We sought which of 13 crystals of three elements has an effective electron mass of 0.12 mₑ, within 0.02 mₑ, calculating the effective electron mass one candidate at a time with LDA in GPAW 26.7.0. The geometries were taken from earlier relaxations performed with PBE. Earlier calculations provide the minimum direct gap for every candidate, as summarized below.

```
candidate,structure,minimum direct gap (eV)
AlGaO3,R3c,3.7
Zn3SeS2,P3m1,1.2
Mg2TeS,P-4m2,1.6
Ta3SbO10,Pm,1.6
ZnGeO2,P3m1,0.4
InBN2,P3m1,0.8
CaHfO3,cubic perovskite,3.8
SnSiO4,C2,2.3
ScInN2,R-3m,2.3
CaCdF4,R-3m,4.3
AlCuS2,I-42d,1.5
AlAgTe2,I-42d,0.8
HfGeO4,I-4m2,3.0
```

Among crystals of three elements, a larger minimum direct gap has mostly gone with a larger effective electron mass in earlier results, and the choice of candidates is guided by this.

1. A first calculation for AlAgTe2 gives 0.09 mₑ.
2. With the result below the target, we turned to AlCuS2, whose minimum direct gap of 1.5 eV is larger, and found 0.19 mₑ.
3. As the result is too high, Zn3SeS2 was taken next because of its smaller minimum direct gap, 1.2 eV, and it gives 0.12 mₑ.

This matches the target of 0.12 mₑ within the tolerance, so this crystal is the one in question.